Finding the biaxial strain in the (100) plane that gives Cu2HgGeS4 (I-42m) the wanted strain normal to the plane

For Cu2HgGeS4 (I-42m), we search for the biaxial strain in the (100) plane that gives a strain normal to the plane of 2.6 % within 0.2 %, calculating each setting with r2SCAN in the unnamed plane-wave code. Keep in mind that calculations are available only at -2, -1, +1 and +2 %, so the answer has to be one of these settings.

A first run at +1 % gives −1.3 %.
So far the result is too low. Recall that a crystal that is stretched in a plane usually gets thinner across it. Following that, we try −1 % next and obtain 1.3 %.
Fitting a straight line to the last two results suggests −2.0 %. Rounding to the nearest available setting, we run −2 % and get 2.5 %.
The target is met within the tolerance, and the search is complete.